**Finding a target change in volume per atom among chlorine-doped crystals**

It is to be determined which of 12 chlorine-doped crystals reaches a change in volume per atom of −0.897 %, with a tolerance of 0.100 %. The calculations are run one candidate at a time in VASP, with PBEsol. For reference, distance to the site's neighbours is listed below for all candidates, taken from calculations made earlier.

\begin{tabular}{lrrr}
\hline
candidate & crystal structure & defect & mean distance to neighbours (Å) \\
\hline
NiO & R-3m & Cl-doped, cell of 28 atoms & 2.24 \\
Si2SnO6 & C2 & Cl-doped, cell of 36 atoms & 2.25 \\
Zn6TeSe3S2 & Pm & Cl-doped, cell of 24 atoms & 2.58 \\
ZnCdO2 & P3m1 & Cl-doped, cell of 36 atoms & 2.54 \\
HfWN2 & P-6m2 & Cl-doped, cell of 36 atoms & 2.49 \\
Pb2CBr2O3 & P4/mbm & Cl-doped, cell of 32 atoms & 3.50 \\
Sn2Sb2Te5 & Cm & Cl-doped, cell of 36 atoms & 3.11 \\
Zr2InC & P6\_3/mmc & Cl-doped, cell of 32 atoms & 2.45 \\
Zn2CdTeS2 & P3m1 & Cl-doped, cell of 36 atoms & 2.73 \\
Si2N2O & Cmc2\_1 & Cl-doped, cell of 30 atoms & 2.21 \\
Al3GaO6 & R3 & Cl-doped, cell of 40 atoms & 2.27 \\
Cr2CdSe4 & spinel & Cl-doped, cell of 28 atoms & 2.61 \\
\hline
\end{tabular}

Among chlorine-doped crystals, a larger distance to the site's neighbours has mostly been found together with a smaller change in volume per atom in earlier results. The choice of the next candidate was guided by this.

First, Cl-doped Si2SnO6 is tried, giving 2.326 %. With the result above the target, Cl-doped Sn2Sb2Te5 is calculated next, as its distance to the site's neighbours of 3.11 Å is larger. This yields 0.114 %. The linear estimate from the last two results is a distance to the site's neighbours of about 3.50 Å. The remaining candidate nearest to that is Cl-doped Pb2CBr2O3, at 3.50 Å, and it gave −0.900 %. The target of −0.897 % is met within the tolerance, so this crystal is the one that was looked for.